**Which share of Ta replaced by Zr gives TaSi2 (Fddd) the lattice parameter a we want**

Here's the question. At what share of Ta replaced by Zr does the lattice parameter a of TaSi2 (Fddd) reach 4.820 Å, within 0.004 Å? We answer it with PBE calculations in the unnamed code. The choices are 0, 6.25, 12.5 and 25 %. Those are the only settings we can run.

We start at 0 %. That gives 4.800 Å.

The first run used the extreme setting. Its value came out too low. That leaves one direction. We try 6.25 % and get 4.819 Å.

That is within the tolerance. We stop here.